Tuning the mean nearest-neighbour distance of GaIn3Se4 (single layer) through the share of Se replaced by S

Our task concerns GaIn3Se4 (single layer). We look for the share of Se replaced by S at which its mean nearest-neighbour distance is 2.477 Å, within 0.007 Å. The calculations use PET-OMat-S and run in UPET 0.3.1. Keep in mind that only a few settings are available. They are 0, 25, 62.5, 75 and 100 %.

Let us start with 62.5 %. The result is 2.503 Å. The target is lower than this. With only one run, the direction is unknown. So we also calculate at 75 %, which yields 2.495 Å.

We are getting closer. To reach the target, we go further, to 100 %. This yields 2.476 Å. This result is within the tolerance. No more runs are needed.